### Search for the pressure at which Zr (hcp) reaches a target basal-plane phonon-limited resistivity at 300 K

This section describes a search for the pressure that brings the basal-plane phonon-limited resistivity at 300 K of Zr (hcp) to 52.3 μΩ cm, with a tolerance of 0.1 μΩ cm. All runs use PBEsol in the unnamed code. No setting other than 0, 2, 4 and 6 GPa can be used in a run.

At 0 GPa, a value of 53.7 μΩ cm is obtained in the first run. The first run was made at the extreme setting of the range, and the value obtained there was too high. Only settings on one side remain, so 4 GPa is run next. It gives 52.4 μΩ cm. Since 52.4 μΩ cm, obtained at 4 GPa, is within the accepted tolerance, 4 GPa is taken as the result of the search.